Aim: find the pressure at which Cs4TiGeCl12 (R-3m) has a lattice parameter c of 32.7942 Å, within 0.2000 Å. Calculations with PBE in the unnamed code. Settings that can be run are limited to 0, 2, 4 and 8 GPa.

Run 1, at 0 GPa, gives 36.6968 Å. Value too high at this point. Because pressure usually shortens the lattice parameters, the correction points toward 2 GPa. Run at 2 GPa: 34.9248 Å.

Straight-line estimate: 4.4 GPa. Next run at the nearest available setting, 4 GPa. Result 33.9825 Å. A linear estimate gives about 6.5 GPa. Run at 8 GPa, nearest possible: 32.8330 Å. The target was 32.7942 Å, and this result is within tolerance. Done.